Biaxial strain in the (100) plane and the volume per atom of ZrTi3Si4 (Pm)

The question addressed here is at which biaxial strain in the (100) plane the volume per atom of ZrTi3Si4 (Pm) comes to 15.94 Å³, allowing a deviation of 0.03 Å³. Calculations with PBEsol, run in VASP 6.6.1, are used to answer it. The settings available for runs are 0, +1, +2 and +3 %, and each run uses exactly one of them.

At 0 %, the starting point, the calculation yields 15.27 Å³. The result up to here was too low. Given that stretching a crystal usually gives it more volume, the appropriate next setting was +1 %, and it gave 15.48 Å³.

From a straight line through the previous two points, the target should lie at about +3.2 %. The run at +3 %, the closest setting available, returns 15.93 Å³. As this lies within the tolerance of the target, the search ended at this point.